The aim is to find, among 12 films with (010) faces, a crystal whose net spin moment per atom is 1.065 μB to within 0.060 μB. Each candidate is calculated in turn with PBEsol using VASP.

Earlier calculations already give the density of states near the Fermi level for every candidate, as listed here:

<table>
<tr><th>candidate</th><th>crystal structure</th><th>film</th><th>DOS within 0.2 eV of the Fermi level (states/eV per atom)</th></tr>
<tr><td>Mn2AsP(010)</td><td>Pmc2_1</td><td>5.9 Å</td><td>0.834</td></tr>
<tr><td>Fe3NiPdPt(010)</td><td>Amm2</td><td>5.5 Å</td><td>0.934</td></tr>
<tr><td>Fe3Co5Ru2(010)</td><td>–</td><td>10 Å, Ru at the surface</td><td>1.263</td></tr>
<tr><td>FeCoNi(010)</td><td>–</td><td>9 Å, Fe at the surface</td><td>1.188</td></tr>
<tr><td>Mn2GaB(010)</td><td>Pmn2_1</td><td>6.5 Å</td><td>0.555</td></tr>
<tr><td>NaCoO2(010)</td><td>Pmmn</td><td>8.6 Å</td><td>0.504</td></tr>
<tr><td>Mn2Fe3(010)</td><td>Fmmm</td><td>7.8 Å</td><td>1.395</td></tr>
<tr><td>CrFeAs2(010)</td><td>Pmc2_1</td><td>18.1 Å</td><td>0.708</td></tr>
<tr><td>TaVO4(010)</td><td>Cmmm</td><td>6.7 Å</td><td>0.467</td></tr>
<tr><td>Fe2Co3Mo(010)</td><td>–</td><td>12 Å, Mo at the surface</td><td>1.247</td></tr>
<tr><td>CoNi2Si3(010)</td><td>–</td><td>10 Å, Co at the surface</td><td>0.412</td></tr>
<tr><td>MnFe2Ni3B3(010)</td><td>–</td><td>8 Å, Mn at the surface</td><td>0.683</td></tr>
</table>

Since earlier results for films with (010) faces show that a higher density of states near the Fermi level mostly comes with a larger net spin moment per atom, that relation is used to decide which candidate to try.

Starting with FeCoNi(010), the calculation gives 1.663 μB. That is too high, so the next candidate should have a density of states near the Fermi level that is lower: Mn2AsP(010), with 0.834 states/eV per atom. It gives 1.023 μB. This crystal fits the requirement, so no further candidates need to be checked.